This search seeks the share of Te replaced by Se for which the lattice parameter a of Te (Pm-3m) equals 3.1990 Å within 0.0200 Å. All runs are SevenNet-l3i5 calculations in SevenNet. Only the settings 0, 25, 62.5, 75 and 100 % are available for calculation.

Run 1 is at 25 % and gives 3.1019 Å.

This value is too low. One run does not show which way to move, so a second run is made at 75 %. It gives 2.9131 Å.

The result moved away from the target. A run on the other side, at 0 %, gives 3.1969 Å.

This is within the tolerance. The search is complete.